At which biaxial strain in the (001) plane does the volume per atom of Ba4Zn2Bi2AsP (Cm) reach 33.6 Å³, within 0.1 Å³? Calculations with PBE in Quantum ESPRESSO answer this. Values are available at -1.5, 0, +1.5 and +3 %. Other settings have no entries.

The first run, at 0 %, gives 34.3 Å³.

The value so far is too high. Since stretching a crystal usually gives it more volume, the next run uses -1.5 %. It gives 33.6 Å³.

This matches the target of 33.6 Å³ within the tolerance. The search stops after two runs.